## Target bulk modulus in crystals that contain magnesium: candidate search

9 crystals that contain magnesium are candidates. Goal: bulk modulus 183.1 GPa within 5.0 GPa. The bulk modulus of each is computed in turn with r2SCAN+rVV10 in the unnamed plane-wave code. For each candidate, the formation energy is already available from earlier calculations. Values are listed below.

```
candidate      structure  formation energy (eV/atom)
MgZnSn2O6             R3                       −2.09
MgZnCd2O4           Amm2                       −1.69
MgSiAs2            I-42d                       −0.41
MgTiO3               R3c                       −3.28
MgZn3Cd2Se3S3       P31m                       −0.93
Mg2ZrTiO6         P4/mmm                       −2.75
MgZnCd2S2O2         Amm2                       −1.38
Mg3ZnO4            Pm-3m                       −2.67
MgBe3O4            I-42m                       −2.89
```

The choice relies on earlier results for crystals that contain magnesium: where the formation energy is higher, the bulk modulus is mostly lower.

Candidate 1, Mg3ZnO4: bulk modulus 176.4 GPa. That is too low. Next comes a crystal with a lower formation energy: MgBe3O4, at −2.89 eV/atom. It gives 195.0 GPa. From a straight line through the last two points, the target corresponds to a formation energy of about −2.75 eV/atom. Mg2ZrTiO6, at −2.75 eV/atom, comes nearest among those left and yields 185.0 GPa. With a target of 183.1 GPa, this crystal meets the criterion, and no further crystals are needed.